The question here is at which share of K replaced by Cs the lattice parameter b of K4Ag2BiSb (Amm2) reaches 11.62 Å, to within 0.06 Å. We answer it with PBE calculations in GPAW 26.7.0. The runs are restricted to 0, 25, 50, 75 and 100 %. No other settings can be used.

The search begins with a run at 25 %, giving 11.06 Å. Too low, then, and with one run there is no telling which direction helps. A run at 50 % follows and yields 11.30 Å. From a straight line through the last two runs, the target should lie near 83 %. A run at 75 %, the nearest setting on offer, gives 11.61 Å. That is within the tolerance, and the search is complete.

The table below lists every run described above, in the order they were carried out.

| share replaced (%) | b (Å) |
|---|---|
| 25 | 11.06 |
| 50 | 11.30 |
| 75 | 11.61 |